Among 13 point defects in crystals that contain gallium, one with a substitution energy of 0.920 eV within 0.100 eV is sought. The calculations use SevenNet-0 in SevenNet, one candidate at a time. Earlier calculations already provide change in volume per atom for all candidates, summarised in this table.

```
candidate	crystal structure	defect	change in volume (%)
AlGaB2N4	P3m1	O-doped, cell of 32 atoms	-1.88
Ti2AlGa	Pmmm	Si-doped, cell of 32 atoms	-0.81
Nb3Ga	Pm-3n	Pb-doped, cell of 32 atoms	1.33
AlGaCu2O4	P-3m1	Sn-doped, cell of 32 atoms	2.84
Ga3InAs4	P-43m	Zn-doped, cell of 32 atoms	0.01
Ga7AsP6	Imm2	Ge-doped, cell of 28 atoms	0.09
AlGa5As6	P3m1	Ti-doped, cell of 36 atoms	0.14
TiGaCu6	P4/mmm	Hg-doped, cell of 32 atoms	2.10
Ga2SeS2	I4_1md	Al-doped, cell of 30 atoms	-0.23
Ga3InO6	R3	Ge-doped, cell of 40 atoms	0.12
Al3Ga2AsP4	R3m	Zn-doped, cell of 30 atoms	0.29
Al5GaAs3P3	Cm	Se-doped, cell of 24 atoms	-0.14
ScAlGa2O6	R3	Ge-doped, cell of 40 atoms	0.78
```

In earlier results for point defects in crystals that contain gallium, change in volume per atom and substitution energy mostly rise together: a larger change in volume per atom goes with a higher substitution energy. This guides the choice.

The first candidate is Se-doped Al5GaAs3P3, with a substitution energy of −0.442 eV.

Too low. Next is Pb-doped Nb3Ga, whose change in volume per atom of 1.33 % is larger, with a result of 1.074 eV.

Next, Ge-doped ScAlGa2O6 is chosen, since its change in volume per atom of 0.78 % lies nearest to the 1.18 % given by a straight line through the last two results. It gives 4.168 eV.

That is further from the target than before, so the change in volume per atom of Ge-doped ScAlGa2O6 did not predict it well. The search continues. Since the result is above the target, Zn-doped Ga3InAs4 is chosen next for its smaller change in volume per atom of 0.01 %. Its result is 0.167 eV.

Joining the last two results by a straight line gives a change in volume per atom of about 0.15 %. Ti-doped AlGa5As6, with 0.14 %, is nearest among those left and yields −0.179 eV.

The result for Ti-doped AlGa5As6 moved away from the target, against the rule of thumb, so change in volume per atom is not all that counts. The search goes on. Since the result is too low, Zn-doped Al3Ga2AsP4 is chosen next for its larger change in volume per atom of 0.29 %, and it gives 0.885 eV.

That matches 0.920 eV closely enough, so the search stops after six runs.